Here are 11 films that contain copper. We want one whose surface energy comes to 1.098 J/m², within 0.030 J/m². Candidates are calculated one after another with MACE-MPA-0+D3(BJ) in MACE.

Earlier calculations already give the mean nearest-neighbour distance of each candidate. The table below lists them.

| candidate | crystal structure | film | mean nearest-neighbour distance (Å) |
|---|---|---|---|
| Cu2O(111) | Pn-3m | 7.3 Å | 1.8508 |
| InCuO2(11-20) | R-3m | 6.7 Å | 1.9160 |
| LaCuSO(100) | P4/nmm | 4.0 Å | 2.2678 |
| ScAlCu2O4(010) | C2/m | 7.6 Å | 1.8641 |
| AlIn2Cu3O6(100) | C2/m | 15.2 Å | 1.9069 |
| LaCuO2(10-10) | R-3m | 7.8 Å | 1.9000 |
| CuBiSeO(100) | P4/nmm | 5.9 Å | 2.3186 |
| CuInS2(110) | I-42d | 7.9 Å | 2.3057 |
| AlInCu2O4(10-10) | P-3m1 | 5.3 Å | 1.8841 |
| InCu3O2(100) | P2 | 9.1 Å | 1.9058 |
| CsCuO(100) | Cmcm | 5.9 Å | 2.1710 |

Among films that contain copper, a larger mean nearest-neighbour distance usually goes with a lower surface energy. The search uses this as a guide. We start with CuInS2(110). The calculation gives 0.673 J/m². This is below the target. A candidate with a smaller mean nearest-neighbour distance should help, and LaCuSO(100) has one, at 2.2678 Å. Its result is 1.005 J/m². That is too low, so the next candidate should have a smaller mean nearest-neighbour distance. The choice is CsCuO(100), whose mean nearest-neighbour distance is 2.1710 Å. It gives 0.303 J/m². Against expectation, the result for CsCuO(100) drifts away from the target. So the mean nearest-neighbour distance is only part of the picture. The search carries on. To raise the result, we chose ScAlCu2O4(010), whose mean nearest-neighbour distance is smaller (1.8641 Å). This gives 1.334 J/m². Following a straight line through the last two points leads to a mean nearest-neighbour distance of about 1.9344 Å. Among the remaining crystals, InCuO2(11-20) is closest, at 1.9160 Å. It yields 1.102 J/m². This crystal is the one the search was looking for.